Selecting from crystals that contain aluminium by minimum direct gap

Task: find which of 12 crystals that contain aluminium had a minimum direct gap of 2.5 eV, within 0.1 eV. The minimum direct gap was calculated with rVV10 in the unnamed code, one candidate at a time. Values of mean nearest-neighbour distance from earlier calculations, one per candidate:

```
candidate	structure	mean nearest-neighbour distance (Å)
Al2PN	P-6m2	2.11
Al3B4N7	Cm	1.53
AlN	zinc blende	1.91
AlB2N3	Amm2	1.50
AlBN2	C2/m	1.54
AlSnTe3	P-31m	2.83
AlB3As2N2	Pmm2	1.64
Al3B5P2N6	P3m1	1.72
AlGeTe3	P-31m	2.65
AlIn3Se4	P1	2.60
AlBN2	Pmm2	1.54
Al2B2AsN3	Pmm2	1.70
```

The next candidate was chosen using earlier results for crystals that contain aluminium, in which a larger mean nearest-neighbour distance mostly came with a smaller minimum direct gap.

The first crystal calculated was AlIn3Se4, with a result of 1.2 eV. Since the value was too low, the next candidate needed a smaller mean nearest-neighbour distance. Al2PN, at 2.11 Å, was run and gave 1.0 eV. The run on Al2PN did not follow the rule of thumb and took the result away from the target. Other factors besides the mean nearest-neighbour distance were at work. The search went on. Since the value was too low, the next candidate needed a smaller mean nearest-neighbour distance. AlB2N3, at 1.50 Å, was run and gave 2.4 eV. That matched the target of 2.5 eV within the tolerance, and the search among crystals stopped here.